## Dependence of the minimum direct gap of Ge2TeSe (single layer) on biaxial strain in its plane

The question is at which biaxial strain in its plane the minimum direct gap of Ge2TeSe (single layer) reaches 0.81 eV, within 0.01 eV. Calculations with vdW-DF-cx in SIESTA answer it. Calculations are available only at -1.5, -0.75, 0, +0.75 and +1.5 %, so the answer must be chosen from these settings.

A first calculation at 0 % yields 0.92 eV. The value is above the target. As a single point gives no direction, the next run is at +0.75 %, which yields 0.97 eV. From a linear estimate based on the last two runs, the target should lie near -1.65 %. The run at -1.5 %, the nearest available setting, gives 0.81 eV. With this result inside the tolerance, the search stops.